Screening crystals that contain aluminium by volume per atom

The task is to find, among 10 crystals that contain aluminium, a crystal whose volume per atom is 18.87 Å³ within 0.40 Å³. Each candidate is calculated in turn with PBEsol, using SIESTA. Each candidate comes with its mean atomic mass, which is already known:

```
candidate	structure	mean atomic mass (u)
Al4C3	R-3m	20.57
Al2Ga3P4N	R3m	40.10
LuTa2AlO8	Immm	57.65
AlGaCu2O4	R-3m	35.97
LaAl2FeO6	Fm-3m	34.47
AlN	WC type	20.49
GaAlP2	Pmn2_1	39.66
AlWMo3S8	R3m	58.09
AlIn4Sb3As2	R3m	100.14
LuAl2	cubic Laves	76.31
```

Earlier results hold a useful trend for crystals that contain aluminium. Their volumes per atom mostly rise with their mean atomic masses, so a higher mean atomic mass points to a larger volume per atom, and this guides the choice.

Starting with AlGaCu2O4, the volume per atom comes out as 10.47 Å³. This is too low, so the next candidate has a higher mean atomic mass: AlWMo3S8, at 58.09 u. It gives 17.39 Å³. Below the target: the next choice is LuAl2, with a higher mean atomic mass of 76.31 u, giving 18.74 Å³. This is the crystal sought. It was found after three runs.